The aim is a crystal among 10 crystals that contain lutetium whose formation energy is −1.65 eV/atom, within 0.05 eV/atom. The formation energy is obtained with PBE+D3(BJ) in CP2K for one candidate after another. Earlier calculations give the mean nearest-neighbour distance for every candidate, as listed below.

| candidate | mean nearest-neighbour distance (Å) |
|---|---|
| LuAl2GaO6 (R3) | 1.94 |
| Lu2HgS4 (spinel) | 2.59 |
| CsLuS2O8 (C2/m) | 1.70 |
| Lu4MgHgS8 (F-43m) | 2.56 |
| KLuSn2O6 (P4/mmm) | 2.18 |
| Lu2MgS4 (spinel) | 2.53 |
| NaLuBiI (P4/mmm) | 3.08 |
| LaLuO3 (P3m1) | 2.29 |
| CsLuC2O6 (C2/c) | 1.56 |
| Lu2AlGaO6 (C2/m) | 1.99 |

Earlier results for crystals that contain lutetium show that those with a larger mean nearest-neighbour distance mostly have a higher formation energy. This trend guided the choice of candidates.

The search starts with CsLuC2O6, which gives −2.15 eV/atom.

With the value too low, the next candidate is LuAl2GaO6, with a larger mean nearest-neighbour distance (1.94 Å). It yields −2.82 eV/atom.

With LuAl2GaO6, the result moves the wrong way despite the rule of thumb, so the mean nearest-neighbour distance does not explain everything. The search proceeds. Since the value is below the target, Lu2HgS4 is chosen for its larger mean nearest-neighbour distance of 2.59 Å. Its result is −1.68 eV/atom.

This is the crystal sought. The search took three runs.